Which of 9 films that contain antimony has an ionisation energy of 10.233 eV, within 0.100 eV? Candidates were calculated one at a time using r2SCAN+D3(BJ)-ATM in the unnamed code.

Earlier calculations had given the following values of band gap for the candidates.

| candidate | crystal structure | film | band gap (eV) |
|---|---|---|---|
| BSbO4(110) | I4_1/amd | 4.4 Å | 2.1 |
| In4CdSb4S(11-20) | R3m | 9.1 Å | 1.2 |
| Ga2BSbAs2(11-20) | P3m1 | 9.7 Å | 0.8 |
| Ga2SbAs(11-20) | P3m1 | 4.2 Å | 1.8 |
| RbSbF6(11-20) | R-3 | 11.6 Å | 6.3 |
| Ga2SbP(11-20) | R3m | 4.1 Å | 1.7 |
| GaInSb2(100) | Pmn2_1 | 8.9 Å | 0.9 |
| AlInSbAs(11-20) | P3m1 | 19.7 Å | 0.9 |
| AgSbS(100) | Pnma | 6.2 Å | 0.6 |

The choice was guided by earlier results for films that contain antimony, among which a larger band gap mostly went with a higher ionisation energy. Ga2BSbAs2(11-20) was calculated first. Its ionisation energy came out at 4.988 eV. With the result too low, the search moved to a larger band gap: RbSbF6(11-20) (6.3 eV), which gave 10.169 eV. This crystal fulfilled the target, 10.233 eV, and the search ended after two runs.